I wanted to find, among 9 crystals of space group P3m1 that contain oxygen, one with a minimum direct gap of 2.48 eV give or take 0.20 eV. Each candidate was calculated in turn with RPBE in SIESTA. Before these calculations, the geometries had already been relaxed with PBEsol.

These are the candidates and their mean atomic mass, which I already had.

```json
[
  {"candidate": "Si3CO8", "mean atomic mass (u)": 18.7},
  {"candidate": "MgCd3O4", "mean atomic mass (u)": 53.2},
  {"candidate": "CaZnO2", "mean atomic mass (u)": 34.4},
  {"candidate": "LaLuY2O6", "mean atomic mass (u)": 58.8},
  {"candidate": "HfSi3O8", "mean atomic mass (u)": 32.6},
  {"candidate": "TiSi3O8", "mean atomic mass (u)": 21.7},
  {"candidate": "ZnCdO2", "mean atomic mass (u)": 52.4},
  {"candidate": "MgZnO2", "mean atomic mass (u)": 30.4},
  {"candidate": "Si3SnO8", "mean atomic mass (u)": 27.6}
]
```

I chose the next candidate using a trend from earlier results: for crystals of space group P3m1 that contain oxygen, a higher mean atomic mass mostly means a smaller minimum direct gap.

I began with HfSi3O8. Its minimum direct gap comes out at 4.88 eV. Since the value is too high, the next choice is ZnCdO2, whose mean atomic mass is higher at 52.4 u. The result is 0.24 eV. To bring the value up, CaZnO2 is chosen for its lower mean atomic mass (34.4 u). Result: 2.67 eV. That does it: CaZnO2 gives 2.67 eV, close enough to 2.48 eV. It took three runs.